# Adjustment of strain along [100] under uniaxial stress to meet a volume per atom specification for Au2PdPt (P2/m)

This memo reports a search for the strain along [100] under uniaxial stress at which Au2PdPt (P2/m) has a volume per atom of 15.77 Å³, to within 0.01 Å³. All runs use PBEsol in VASP. Only the following settings can be checked: -1.5, -0.75, 0, +0.75 and +1.5 %.

A first calculation at 0 % returns 15.81 Å³. The value so far is too high. Since stretching a crystal usually gives it more volume, the next run moves to −0.75 %, which gives 15.77 Å³. The result meets the target (15.77 Å³) within tolerance. Search complete.